We want the share of Zn replaced by Mg at which ZnCN2 (I-42d) has a lattice parameter a of 8.784 Å, with a tolerance of 0.005 Å. Each run is a PBEsol calculation in VASP. For this question, the set of allowed settings is fixed: 0, 25, 50, 75 and 100 %.

We start at 50 %. The result is 8.854 Å. Too high. A single run does not say which way to change the setting, so the next run is at 25 %. It gives 8.819 Å. The result moved toward the target but did not reach it. So we go further, to 0 %, and get 8.783 Å. No further runs are needed, because this value is within the tolerance. In total, the search took three runs. Exactly 8.784 Å would lie at about 0.7 %, by interpolation between the runs.

All runs from this section are collected in the following table, in the order they were carried out.

| share replaced (%) | a (Å) |
|---|---|
| 50 | 8.854 |
| 25 | 8.819 |
| 0 | 8.783 |